**Search among crystals of two elements for a target elastic constant C12**

Among 9 crystals of two elements, we look for one with an elastic constant C12 of 96.2 GPa within 3.0 GPa. The elastic constant C12 is calculated for one candidate at a time with rVV10 in the unnamed code. For each candidate, the volume per atom has been calculated before. These values are summarised in the table that follows.

```
candidate,volume per atom (Å³)
NiCl2 (R-3m),20.087
ZnCl2 (R-3m),21.621
BiTe (P-3m1),36.315
MoTe2 (P6_3/mmc),26.586
HfSe2 (CdI2 type),25.768
PdS2 (Pa-3),18.143
MnCl2 (R-3m),22.686
TaSe2 (P6_3/mmc),23.058
ThC (rock salt),19.605
```

Earlier results for crystals of two elements show that those with a larger volume per atom mostly have a lower elastic constant C12. This guides the choice among the candidates.

Candidate 1 is HfSe2. Its elastic constant C12 is 23.7 GPa.

The result is below the target. A smaller volume per atom is chosen next: PdS2, with 18.143 Å³, which gives 95.8 GPa.

This value is within the tolerance. The search ends with this crystal, after two runs.